**Finding the pressure at which Sn3SeS5 (P3m1) has the volume per atom we want**

Here is the question. At which pressure does the volume per atom of Sn3SeS5 (P3m1) reach 22.636 Å³, within 0.050 Å³? We answer it with PBE+D3(BJ) calculations in VASP. The catch is that runs exist for 0, 0.5, 1 and 1.5 GPa and for nothing in between.

The search begins at 0 GPa, which gives 23.015 Å³. Right now we are too high. From physics, pressure lowers the volume per atom. So the next run should use 1 GPa. That run gives 22.308 Å³. From a straight line through the last two runs, the target sits at roughly 0.54 GPa. Running at 0.5 GPa, the closest option, gives 22.628 Å³. That result falls inside the tolerance. The search ends here, with three runs in total.